At which pressure does the lattice parameter c of GeSnTeS (P4/mmm) reach 5.82 Å, within 0.01 Å? We answer this with MACE-MPA-0 calculations in MACE 0.3.16. We can run the calculation at 0, 2, 4 and 6 GPa, but not at any other setting.

A first run at 4 GPa yields 5.76 Å.

So far the result is too low. It is known that pressure usually shortens the lattice parameters. This points to 0 GPa as the next setting, which yields 5.88 Å.

A linear estimate from the last two runs puts the target near 2.0 GPa. We run at 2 GPa, the closest available setting, and obtain 5.81 Å.

With this, the target is met and the search is complete.